# Transverse strain of HfSi5N8 (I-4) as a function of strain along [001] under uniaxial stress

Calculations with GFN1-xTB in tblite 0.8.0 are used to find the strain along [001] under uniaxial stress that brings the transverse strain of HfSi5N8 (I-4) to -0.3 % within 0.1 %. Only the following settings can be evaluated: -1.6, -0.8, +0.8 and +1.6 %.

The first run, at -1.6 %, gives 0.6 %. With the result too high, the next setting is chosen on the side indicated by physics: a crystal that is stretched in one direction usually shrinks across it. The run at -0.8 % returns 0.3 %.

From a straight line through the previous two points, the target should be reached at roughly +0.80 %. The next run, at +0.8 %, gives -0.3 %. The result agrees with the target of -0.3 % within the tolerance, so no further runs are needed.